Suppose we want the minimum direct gap of Sc2Sb2Te3Se3 (Pm) to be 0.429 eV, give or take 0.007 eV. What pressure is needed? Calculations with rev-vdW-DF2, using VASP, will tell us. Runs are possible at 0, 1, 2 and 4 GPa, and at no other settings in between or beyond these.

The first run, at 0 GPa, gives 0.466 eV. Our first run sat at one end of the range of settings, and the value it gave was too high. The only way forward is towards the other end, so we try 1 GPa next and obtain 0.433 eV. This is near enough to 0.429 eV, so we stop after two runs.